We calculate the c-axis product of resistivity and mean free path of ZrB2 (P6/mmm) with r2SCAN in the unnamed plane-wave code at several values of the pressure until it equals 23.636 ×10⁻¹⁶ Ω m² within 0.020 ×10⁻¹⁶ Ω m². The available settings are 0, 2.5, 5 and 10 GPa, and no others.

Start at 0 GPa, which gives 23.997 ×10⁻¹⁶ Ω m².
With the extreme setting the value is too high, which leaves settings on one side only. 2.5 GPa comes next and gives 23.965 ×10⁻¹⁶ Ω m².
Still short of the target, so the next run goes further, to 5 GPa, and gives 23.787 ×10⁻¹⁶ Ω m².
Right direction, not far enough, so 10 GPa is next: 23.636 ×10⁻¹⁶ Ω m².
This is within the tolerance of the target, so the search ends.